**Matching a target ionisation energy within single layers**

This search covers 12 single layers. It looks for an ionisation energy of 5.34 eV, within 0.07 eV. Each run is an RPBE calculation in Quantum ESPRESSO 7.5 for a single candidate. Structures were not relaxed in this step. They had been relaxed beforehand with PBEsol. Known values of the band gap from earlier calculations are listed for all candidates.

| candidate | band gap (eV) |
|---|---|
| GaInS2 | 2.233 |
| Bi2Se3 | 0.985 |
| ZrHf2Se6 | 0.469 |
| SnSb2Te4 | 0.631 |
| GaS | 2.636 |
| Zr2Hf4Se7S5 | 0.714 |
| ZrHf2S6 | 1.209 |
| InS | 2.089 |
| Sb2Se3 | 0.609 |
| GeSb2Te4 | 0.759 |
| In2Se3 | 0.539 |
| PbSb2Te4 | 0.819 |

For single layers, earlier results link the band gap to the ionisation energy. A larger band gap mostly means a higher ionisation energy. Candidates are chosen accordingly.

The first candidate is In2Se3. Its ionisation energy comes out as 6.08 eV. Since the value is too high, ZrHf2Se6 follows. Its band gap of 0.469 eV is smaller. The calculation gives 5.36 eV. The tolerance is met. This crystal is the result of the search.